Si4Ge2C (Cm): vary share of Ge replaced by Ga until the lattice parameter c is 10.9889 Å (tolerance 0.0100 Å). Calculated with LDA using the unnamed code. Runs are available only at 0, 8.33, 12.5 and 25 %.

Run 1, at 25 %: 11.1359 Å.

Result of the first run is above the target. That run already sat at the limit of the range, so the search can only move one way. 8.33 % gives 10.9879 Å. This is within the tolerance around the target of 10.9889 Å, so the search ends here after two runs.